Determination of the strain along [001] under uniaxial stress at which GaP (zinc blende) reaches a target band gap

This search determines the strain along [001] under uniaxial stress that brings the band gap of GaP (zinc blende) to 1.848 eV, within 0.010 eV. Calculations use r2SCAN and are performed in VASP 6.6.1. Runs are available only at the following settings: 0, +1.5, +3 and +4.5 %.

First run: setting +4.5 %, result 1.597 eV. First run: boundary setting, value too low. Consequently only one direction is open. The next run, with +3 %, returns 1.678 eV. A straight line through the last two runs reaches the target at about -0.1 %. The nearest available setting is 0 %, which gives 1.850 eV. This is within the tolerance, and the search ends.

Each run described above appears below, ordered by time of execution.

| strain (%) | band gap (eV) |
|---|---|
| 4.5 | 1.597 |
| 3 | 1.678 |
| 0 | 1.850 |